Which pressure brings NaBrF (I4/mmm) to the desired density

Using LDA in VASP, I searched for the pressure at which the density of NaBrF (I4/mmm) equals 3.940 g/cm³, within a tolerance of 0.020 g/cm³. The calculations can only be carried out at 0, 1.5, 3 and 4.5 GPa, so the answer is limited to these settings.

A first run at 0 GPa gave a value of 3.798 g/cm³.
With the result too low, I relied on the fact that pressure raises the density. That points towards 3 GPa, which gave 4.070 g/cm³.
A linear estimate based on the last two runs gives about 1.6 GPa, so I took the nearest available setting, 1.5 GPa. It gave 3.943 g/cm³.
With this result the target is met within the tolerance, after three runs.

For completeness, the table below gives every run, in the order in which it was carried out.

| pressure (GPa) | density (g/cm³) |
|---|---|
| 0 | 3.798 |
| 3 | 4.070 |
| 1.5 | 3.943 |